I want to find the pressure at which In2O3 (Ia-3) has a mean nearest-neighbour distance of 2.1549 Å, to within 0.0030 Å. The runs use PBE in VASP. Runs are possible only at the following settings: 0, 3, 6, 9 and 12 GPa.

Starting at 0 GPa, the calculation gives 2.1704 Å. The value so far is too high. Since pressure usually brings the atoms closer together, the next run moves to 6 GPa, which gives 2.1420 Å.

The straight line through the two latest points crosses the target at roughly 3.3 GPa. At 3 GPa, the nearest setting, the value is 2.1554 Å. This meets the target of 2.1549 Å within the tolerance, which ends the search.